Selection of a crystal with a target Young's modulus from crystals that contain tantalum

A Young's modulus of 539 GPa, within 10 GPa, is the target of this search among 11 crystals that contain tantalum. For each candidate, the Young's modulus is obtained from a separate PBEsol calculation in GPAW 26.7.0.

Values of formation energy from earlier calculations are given for each candidate in the following table.

```
candidate  structure  formation energy (eV/atom)
TaNbB2          Amm2                       -0.87
TaCuIr2       P4/mmm                       -0.39
Ta2SeC          Imm2                       -0.42
ZrTa3C4         Pmmm                       -0.76
TaAsP           C2/m                       -0.64
ScTaGe4         F222                       -0.44
TaRh          P4/mmm                       -0.47
TaVRu2        P4/mmm                       -0.26
TaNbV2C4      P4/mmm                       -0.51
TiTaSi2        P-6m2                       -0.45
TaSi3Ge4       P-43m                        0.43
```

Among crystals that contain tantalum, earlier results show that the Young's modulus is mostly lower where the formation energy is higher. The candidates are chosen with this in mind. A first calculation is made for ScTaGe4, yielding 222 GPa. The last result falls short of the target. A candidate with a lower formation energy is therefore calculated: TaNbB2 (-0.87 eV/atom), which yields 532 GPa. With this result inside the tolerance, the crystal is identified as the one sought, after two runs.